We look for the biaxial strain in the (0001) plane that brings the minimum direct gap of Y2GaInO6 (P-6m2) to 2.636 eV within 0.004 eV, calculating with PBEsol in VASP. Within this protocol, a run can be made at each of -2, -1, 0, +1 and +2 %, and at no setting outside this list.

Run 1 is made at 0 %. It gives 2.614 eV. Since the result is too low and the direction of change is not yet known, a second setting, +1 %, is tested. It gives 2.636 eV. That is within the tolerance, and no further run is needed.